Which pressure brings the density of CuInS2 (chalcopyrite) to 4.48 g/cm³, within 0.03 g/cm³, was established by successive PBE calculations with the unnamed code. Only the settings -2, -1, 0, 0.9, 2.1, 9, 15, 22.5 and 30 GPa can be examined, as the runs are restricted to these values.

A first run at 0 GPa produces 4.61 g/cm³. Because pressure raises the density, a result that is too high points to the side of the range where -2 GPa lies, and the run at that setting gave 4.46 g/cm³. This is close enough to the target of 4.48 g/cm³, and the search ended after two runs. By interpolation, the value would equal 4.48 g/cm³ precisely at approximately -1.733 GPa.